We search 13 crystals of space group R-3m that contain silver for a c-axis product of resistivity and mean free path of 14.60 ×10⁻¹⁶ Ω m², with a tolerance of 0.50 ×10⁻¹⁶ Ω m². Candidates are calculated one by one using PBEsol in VASP. For each candidate the volume per atom is already known from previous calculations, as shown below.

| candidate | volume per atom (Å³) |
|---|---|
| AgInTe2 | 26.048 |
| CoCu2Ag | 12.596 |
| MgAg | 18.092 |
| AgW3 | 15.833 |
| AgSbTe2 | 26.946 |
| Ag2Bi | 21.474 |
| Ag2Sb | 19.926 |
| VAgTe2 | 22.924 |
| Al2Co2Ag | 13.299 |
| GaAg | 16.573 |
| CuAgSn | 18.801 |
| Al2Cu2Ag | 14.079 |
| GaAgTe2 | 23.820 |

Earlier results for crystals of space group R-3m that contain silver show that those with a larger volume per atom mostly have a larger c-axis product of resistivity and mean free path. This guides the choice of the next candidate.

The first candidate is CoCu2Ag. Its c-axis product of resistivity and mean free path comes out as 9.97 ×10⁻¹⁶ Ω m². We need a higher value and therefore a larger volume per atom. The next candidate, GaAg (16.573 Å³), yields 10.17 ×10⁻¹⁶ Ω m². The result falls short of the target. We pick a crystal with a larger volume per atom, Ag2Sb at 19.926 Å³, and obtain 14.72 ×10⁻¹⁶ Ω m². The result matches the target of 14.60 ×10⁻¹⁶ Ω m², so this is the crystal sought. The search ends after three runs.